Finding the biaxial strain in the (001) plane that gives Ga4AsP3 (P-4m2) a wanted band gap

The task: find the biaxial strain in the (001) plane at which Ga4AsP3 (P-4m2) has a band gap of 1.58 eV, to within 0.01 eV. Each run is an r2SCAN+D3(BJ) calculation in GPAW 26.7.0. Only the settings -2.4, -1.6, -0.8 and 0 % are available for runs.

Start with 0 %: the result is 1.76 eV.

The first result, taken at an end of the range, was too high. That leaves settings on one side only, so we go on with -1.6 %, which yields 1.58 eV.

This is within the tolerance, so the search stops here.